This brief searches 14 crystals of space group C2/c that contain oxygen for one whose minimum direct gap is 3.56 eV, to within 0.10 eV. Each candidate is calculated in turn with PBE, using SIESTA. Below, the volume per atom of each candidate is given as found in earlier calculations.

\begin{tabular}{lr}
\hline
candidate & volume per atom (Å³) \\
\hline
TiO2 & 16.42 \\
NaVO3 & 14.62 \\
GeO2 & 15.93 \\
Li2TiO3 & 8.87 \\
Li2HfO3 & 10.26 \\
Zr3HfO8 & 11.54 \\
NaScSi2O6 & 11.69 \\
NaAlSi2O6 & 10.41 \\
Ba2ZnO3 & 17.99 \\
ScTaO4 & 11.31 \\
YNbO4 & 12.62 \\
Ba2HgO3 & 20.10 \\
Y2ZrO5 & 14.51 \\
NaInSi2O6 & 12.07 \\
\hline
\end{tabular}

The choice here is guided by earlier results for crystals of space group C2/c that contain oxygen: a larger volume per atom mostly comes with a smaller minimum direct gap.

We start with Y2ZrO5, which gives 4.30 eV.

Too high. A larger volume per atom should help, so TiO2 (16.42 Å³) comes next and yields 3.51 eV.

That matches the target of 3.56 eV, so this is the crystal that was sought.